# Search among films with (11-20) faces that contain antimony for a given work function

Candidates are 9 films with (11-20) faces that contain antimony. Want work function at 4.517 eV, within 0.030 eV. PBE in VASP, one at a time.

Each candidate already has a calculated mean nearest-neighbour distance. The values are below.

| candidate | crystal structure | film | mean nearest-neighbour distance (Å) |
|---|---|---|---|
| InAu2BiSb2(11-20) | R3m | 9.3 Å | 2.7906 |
| Zr2Co2SbP(11-20) | R3m | 6.3 Å | 2.4267 |
| Ga2SbP(11-20) | R-3m | 3.7 Å | 2.4536 |
| LuScBiSb(11-20) | – | 9 Å, Bi at the surface | 2.9333 |
| AlB2SbP2(11-20) | P3m1 | 5.4 Å | 2.0311 |
| NiPdBiSb(11-20) | P3m1 | 8.3 Å | 2.5985 |
| In2SbP(11-20) | R-3m | 6.0 Å | 2.7537 |
| InNi4Sb(11-20) | P-6m2 | 6.4 Å | 2.5581 |
| SnSb(11-20) | – | 9 Å, Sn at the surface | 2.9449 |

For films with (11-20) faces that contain antimony, a larger mean nearest-neighbour distance mostly goes with a smaller work function. That is from earlier results. We use it to pick the next candidate.

SnSb(11-20) first. Result: 4.054 eV.

This is below the target, so a crystal with a smaller mean nearest-neighbour distance is next: InNi4Sb(11-20), with 2.5581 Å. It gives 4.562 eV.

Linear estimate for mean nearest-neighbour distance: 2.5924 Å. NiPdBiSb(11-20) is closest among those left, with 2.5985 Å. Value 4.471 eV.

Search stopped. The results so far and the search rule say the wanted crystal should have a mean nearest-neighbour distance between 2.5581 Å and 2.5985 Å. No untried candidate falls in that range. Closest result: InNi4Sb(11-20), with 4.562 eV.